A search over biaxial strain in the (001) plane for a chosen mean nearest-neighbour distance of Al2WMo (C2/m)

To find the biaxial strain in the (001) plane at which Al2WMo (C2/m) had a mean nearest-neighbour distance of 2.6779 Å, within 0.0020 Å, a series of r2SCAN calculations was run in VASP 6.6.1. The calculations were restricted to the settings -2, -1, 0, +1 and +2 %, and no other values were accessible.

At -2 %, the first run gave 2.6623 Å. The value so far was too low. Since stretching a crystal usually moves its atoms apart, the next run used 0 %, which gave 2.6896 Å. A linear estimate from the last two runs put the target at about -0.9 %, so the next run was made at the nearest available setting, -1 %. It gave 2.6772 Å. This was within the tolerance, and the search ended there.